**Picking a crystal by density among crystals of space group Pm-3m**

In this exercise, the density of 12 crystals of space group Pm-3m is calculated one at a time with PBE in VASP until one comes within 0.100 g/cm³ of 6.169 g/cm³. The following table gives the mean atomic mass, which is known in advance for all candidates:

```
candidate  mean atomic mass (u)
Be3SbP                     36.0
InCd3O                     93.6
Ba3B2                      86.7
Mo2C3                      45.6
Na3TeH                     39.5
Al3TeO4                    34.1
Mn3P2                      45.4
Cu3As3Te                   77.6
Nb2C3                      44.4
TaRh3Si                   103.6
RbAg4                     103.4
AlH7                        4.3
```

For crystals of space group Pm-3m, the mean atomic mass and the density mostly rise together in earlier results, with a higher mean atomic mass going with a higher density. The choice below follows this.

Starting with AlH7, the result is 0.536 g/cm³.

The result is too low, so the search moves to a higher mean atomic mass. For Cu3As3Te, with 77.6 u, the value is 6.612 g/cm³.

The result is too high, so the search moves to a lower mean atomic mass. For Mo2C3, with 45.6 u, the value is 6.115 g/cm³.

The search among the candidates therefore ends with this crystal, whose result lies within the tolerance.